The target was a formation energy of -3.069 eV/atom, within 0.100 eV/atom. The candidates were 13 crystals that contain lithium. I calculated one at a time, with r2SCAN in VASP.

Below is what earlier calculations give for the mean nearest-neighbour distance of each candidate.

| candidate | structure | mean nearest-neighbour distance (Å) |
|---|---|---|
| Li3ScCl4F2 | I4/mmm | 2.164 |
| Li2Cu2TeSe | P4mm | 2.616 |
| LiF | wurtzite | 1.853 |
| Li2La2Si3O10 | I4/mmm | 1.834 |
| LiGa | Fd-3m | 2.670 |
| Li3BiO4 | I-42m | 1.968 |
| Li2ScBiS4 | C2/m | 2.641 |
| LiLaHfTiO6 | F-43m | 2.118 |
| LiHf5 | P-62m | 3.067 |
| LiAuSn | P6_3/mmc | 2.821 |
| Li4ICl3 | Pm-3m | 2.703 |
| Li2CdSnS4 | I-42m | 2.429 |
| LiCl | rock salt | 2.546 |

Earlier results for crystals that contain lithium show that those with a larger mean nearest-neighbour distance mostly have a higher formation energy. I used that to pick the next candidate. The first run was for LiHf5. It gave a formation energy of 0.202 eV/atom. The value was too high, so the next candidate needed a smaller mean nearest-neighbour distance. Li3BiO4 has 1.968 Å. Its result was -1.672 eV/atom. Too high. Next was Li2La2Si3O10, with a smaller mean nearest-neighbour distance of 1.834 Å. The result was -3.009 eV/atom. This one fits, so I stopped here.